Among 9 crystals of two elements, one with a maximum zone-centre phonon frequency without LO shift of 467.83 cm⁻¹ is sought. The tolerance is 10.00 cm⁻¹. Candidates are calculated one after another with MACE-MPA-0 in MACE. Earlier calculations give the mean nearest-neighbour distance for every candidate. They are listed below.

```
candidate  structure  mean nearest-neighbour distance (Å)
RuSb2           Pnnm                                2.650
MnPd       CsCl type                                2.703
CrRe2          P-3m1                                2.649
Cu3Ir           Pmm2                                2.600
NbCu       CsCl type                                2.704
Zr3N            R-3c                                2.266
CaS2            Immm                                2.384
Li3Pb          Fm-3m                                2.921
LuHg       CsCl type                                3.158
```

For crystals of two elements, earlier results link mean nearest-neighbour distance and maximum zone-centre phonon frequency without LO shift. A higher value of one mostly comes with a lower value of the other. The choice of candidates follows this. Candidate 1 is LuHg, with a maximum zone-centre phonon frequency without LO shift of 60.53 cm⁻¹. This is below the target. The next crystal is CaS2, whose mean nearest-neighbour distance of 2.384 Å is smaller. It gives 444.77 cm⁻¹. A linear estimate from the last two results gives a mean nearest-neighbour distance of about 2.338 Å. The closest remaining candidate is Zr3N, with 2.266 Å. Its result is 470.92 cm⁻¹. The tolerance is met. The search ends after three runs.